## Mean nearest-neighbour distance among crystals that contain potassium

Task: pick out, from 11 crystals that contain potassium, one with a mean nearest-neighbour distance of 3.08 Å (within 0.05 Å). The mean nearest-neighbour distance comes from WC runs in ABINIT, one crystal per run.

The table below gives the known mean atomic mass of each candidate.

| candidate | structure | mean atomic mass (u) |
|---|---|---|
| KTaO3 | cubic perovskite | 54 |
| KLiTe | P4/nmm | 58 |
| K2Te | antifluorite | 69 |
| KGeI3 | cubic perovskite | 98 |
| KF | rock salt | 29 |
| KMgF3 | cubic perovskite | 24 |
| KBr | rock salt | 60 |
| KLiSe | P4/nmm | 42 |
| KLiS | P4/nmm | 26 |
| KO | P4_2/mnm | 28 |
| KSrCO3F | P-6m2 | 29 |

We use a rule from earlier results for crystals that contain potassium. A higher mean atomic mass usually comes with a larger mean nearest-neighbour distance. This guides the choice.

Our first choice is KF. The calculation gives 2.67 Å. The value falls short. We choose KLiSe next, since its mean atomic mass, 42 u, is higher. It gives 2.86 Å. Drawing a straight line through the last two results suggests a mean atomic mass of about 57 u. Next is KLiTe, which comes nearest with 58 u. It returns 3.07 Å. That matches 3.08 Å. The search ends after three runs.